The aim of this search is a bulk modulus of 230.2 GPa within 7.0 GPa among 9 crystals of space group P3m1. The bulk modulus of each candidate was calculated individually with PET-MAD-S 1.6 in UPET. Each candidate's volume per atom was already available from earlier calculations. I list them here.

| candidate | volume per atom (Å³) |
|---|---|
| Nb2WMo3 | 16.493 |
| Ge3C | 17.038 |
| MgCdTeSe | 31.072 |
| MgBeCd2Te4 | 31.638 |
| Nb5MoAs3C3 | 14.086 |
| ZrWC | 14.278 |
| Zn3Hg3Te5Se | 30.959 |
| LaYCF | 18.108 |
| TaW2MoN4 | 10.235 |

To choose among the candidates, I relied on earlier results for crystals of space group P3m1: in these, the bulk modulus is mostly lower where the volume per atom is larger.

The first candidate is TaW2MoN4, whose bulk modulus comes out as 296.0 GPa. Because this is too high, I picked Nb2WMo3 next, with a larger volume per atom (16.493 Å³). The calculation yields 171.1 GPa. Drawing a straight line through the two most recent results gives a volume per atom of roughly 13.532 Å³. I therefore calculated Nb5MoAs3C3 (14.086 Å³), the nearest candidate left, and obtained 200.0 GPa. I stopped the search at this point. The results and the search rule put the wanted volume per atom between 10.235 Å³ and 14.086 Å³, but no untried candidate lies in this interval. Of the crystals I computed, Nb5MoAs3C3 came closest, at 200.0 GPa.